Problem: at which share of Cu replaced by Ag does the longitudinal speed of sound of Cu2O (Pn-3m) reach 3.505 km/s, to within 0.060 km/s? We answer this with MACE-MPA-0 calculations in MACE. Keep in mind that calculations are available only at 0, 25, 50 and 100 %, so the answer has to be one of these settings.

A first run at 0 % gives 4.589 km/s.

Result of the first run, at an extreme setting: too high. Settings on one side are therefore excluded, and 25 % is run next. It gives 3.534 km/s. This is within the tolerance, so the search stops here.